Goal: a volume per atom of 11.74 Å³ for Zr2TaN3 (I4/mmm), within 0.01 Å³, by choosing the strain along [100] under uniaxial stress. Method: PET-MAD-S 1.6, run in UPET 0.3.1. Only the settings 0, +1.5, +3 and +4.5 % are open to us.

The search starts at 0 %, which gives 11.68 Å³.

At this point the value is too low. A known fact helps here: stretching a crystal usually gives it more volume. It points the search toward +3 %. The value for +3 % is 11.79 Å³.

A linear estimate from the last two runs points to about +1.6 %. The closest setting we can use is +1.5 %. The result there is 11.74 Å³.

That result is close enough to the target of 11.74 Å³. The search stops here.